**Search among crystals that contain oxygen for a target shear modulus**

Which of 12 crystals that contain oxygen has a shear modulus of 21.7 GPa, within 4.0 GPa? The shear modulus is calculated with r2SCAN+rVV10 in the unnamed plane-wave code, one candidate at a time. The table lists the formation energy of every candidate, taken from earlier calculations.

| candidate | structure | formation energy (eV/atom) |
|---|---|---|
| SrCaZr2O6 | Cmmm | -3.600 |
| LaBiTe2O | P4/nmm | -1.738 |
| ScAlO3 | R3c | -3.601 |
| MgSn3O4 | Cm | -1.550 |
| ScAlIn2O6 | P-6m2 | -2.698 |
| Be3CdO4 | I-42m | -2.355 |
| Sr4TaNbAl2O12 | I4/mmm | -3.343 |
| ZnBe3O4 | I-42m | -2.604 |
| TaAlPb2O6 | Fm-3m | -2.496 |
| PbSb2O6 | R3 | -1.332 |
| SrTiO3 | cubic perovskite | -3.532 |
| ZrTiPb2O6 | P4mm | -2.684 |

The choice of the next candidate follows a trend from earlier results for crystals that contain oxygen: where the formation energy is higher, the shear modulus is mostly lower.

1. Run 1: ScAlIn2O6, with a shear modulus of 76.4 GPa.
2. The value is too high. The candidate MgSn3O4 has a higher formation energy, -1.550 eV/atom, and its result is 21.2 GPa.

With this result inside the tolerance, the crystal is identified and the search is complete after two runs.